Si3GeO8 (Cmmm): biaxial strain in the (001) plane required for a given density

The question was at which biaxial strain in the (001) plane the density of Si3GeO8 (Cmmm) would be 4.801 g/cm³, with a tolerance of 0.010 g/cm³. It was answered by runs with TPSS in VASP 6.6.1. Only the settings -1.6, -0.8, 0, +0.8 and +1.6 % were open to calculation.

The search began at 0 %, where the calculation gave 4.721 g/cm³. The value so far was too low. Since stretching a crystal usually lowers its density, the next run used -0.8 %, which gave 4.776 g/cm³.

The result had moved toward the target without reaching it, so -1.6 %, further in the same direction, was tried next and gave 4.831 g/cm³. -1.6 % and -0.8 % were neighbouring settings, and the target of 4.801 g/cm³ lay between their results, but neither result was within the tolerance. The closer one came from -0.8 %, with 4.776 g/cm³. A straight line between the two results reached 4.801 g/cm³ at about -1.16 %.